Screening films that contain oxygen by electron affinity

Among 11 films that contain oxygen, one with an electron affinity of 3.640 eV, within 0.100 eV, is sought. Each candidate gets a separate HSE06@PBE calculation in GPAW. Structures come from a prior relaxation with PBEsol.

Earlier calculations give the band gap of each candidate:

| candidate | crystal structure | film | band gap (eV) |
|---|---|---|---|
| ZrO2(110) | I4_1/amd | 7.1 Å | 5.223 |
| SiGeN2O(010) | Cc | 11.3 Å | 3.888 |
| Bi2Se2O(100) | P4/nmm | 4.0 Å | 1.872 |
| SrBiSbO6(11-20) | P312 | 5.4 Å | 2.973 |
| Ga2O3(10-11) | R-3c | 4.1 Å | 3.986 |
| In2O3(0001) | R-3c | 7.2 Å | 3.006 |
| NaClO4(001) | Cmcm | 14.2 Å | 7.574 |
| ZnCdO2(100) | Pmn2_1 | 6.8 Å | 2.413 |
| LiInO2(100) | I4_1/amd | 6.5 Å | 3.220 |
| SnSiO4(010) | Pc | 10.7 Å | 4.513 |
| Cs2BrClO6(010) | Cm | 9.6 Å | 5.790 |

In earlier results for films that contain oxygen, those with a larger band gap mostly have a smaller electron affinity. The choice of candidate follows this trend. The first run, on Cs2BrClO6(010), yields 1.746 eV. This is too low, so the next candidate has a smaller band gap: SiGeN2O(010), at 3.888 eV. It gives 3.631 eV. The search ends here. This crystal meets the target of 3.640 eV.